### Ge3PbSe4 (Pm): setting the band gap by way of the biaxial strain in the (001) plane

Here the task is to find which biaxial strain in the (001) plane gives Ge3PbSe4 (Pm) a band gap of 0.58 eV, within 0.03 eV, and G0W0@PBE calculations in VASP do the work. The crystal structures were relaxed beforehand with r2SCAN+rVV10, and these calculations start from those structures. What we have to work with is a fixed set of settings, namely -1.5, 0, +1.5 and +3 %.

The first run is at +3 %, and it comes out at 1.25 eV. The first run lay at the limit of the available settings, and its value is too high. Of the settings left, +1.5 % is taken next. The result is 1.06 eV. From the last two runs, a straight line suggests about -2.3 %. So -1.5 % is next, being the nearest we have, and it comes out at 0.60 eV. That is close enough, and with three runs made the search is finished.